This search asks which of 11 films that contain aluminium reaches a band gap of 1.66 eV, within 0.09 eV. The band gap is computed for a single candidate at each step, with PBEsol in Quantum ESPRESSO 7.5.

For each candidate, the mean nearest-neighbour distance is known from earlier calculations and appears below.

| candidate | crystal structure | film | mean nearest-neighbour distance (Å) |
|---|---|---|---|
| LiAl2Rh(110) | Heusler | 10.6 Å | 2.537 |
| Al5B2N7(110) | – | 11 Å, B at the surface | 1.741 |
| Al3GaIn2As3P3(010) | Cm | 12.1 Å | 2.401 |
| ZnAl4Ag2Pd(010) | Amm2 | 4.5 Å | 2.574 |
| AlP(10-10) | wurtzite | 16.7 Å | 2.339 |
| AlInCu2O4(10-10) | P-3m1 | 5.3 Å | 1.868 |
| GaAlN2(010) | Pmc2_1 | 16.3 Å | 1.881 |
| Al2O3(001) | C2/m | 5.5 Å | 1.753 |
| AlFe2Co(110) | – | 8 Å, Al at the surface | 2.411 |
| Sc3AlInN5(010) | Cm | 6.7 Å | 2.128 |
| AlGaO3(11-20) | R-3 | 7.3 Å | 1.846 |

Earlier results give us a hint for films that contain aluminium. Those whose mean nearest-neighbour distance is larger mostly have a band gap that is smaller, so we pick candidates with that in mind.

1. Our first calculation is for LiAl2Rh(110), and it gives a band gap of 0.00 eV.
2. The value falls short, so we look for a smaller mean nearest-neighbour distance. Sc3AlInN5(010) has 2.128 Å and gives 1.59 eV.

This crystal is the one we were looking for, and the search stops here.